### Control of the density of states near the Fermi level of DyAs (rock salt) by strain along [001] under uniaxial stress

Calculations with revPBE in FLEUR MaX-R8.1 were used to find the strain along [001] under uniaxial stress at which DyAs (rock salt) has a density of states near the Fermi level of 7.54 states/eV per atom, within 0.01 states/eV per atom. All structures were first relaxed with PBEsol, a method other than the one used here. Only the settings -2.4, -1.2, 0, +1.2 and +2.4 % can be computed.

At 0 %, the first calculation gave 7.48 states/eV per atom. Since one run alone gives no direction and the value was too low, a second run followed at +2.4 %. It yielded 7.54 states/eV per atom. This meets the tolerance. In total, the search required two runs.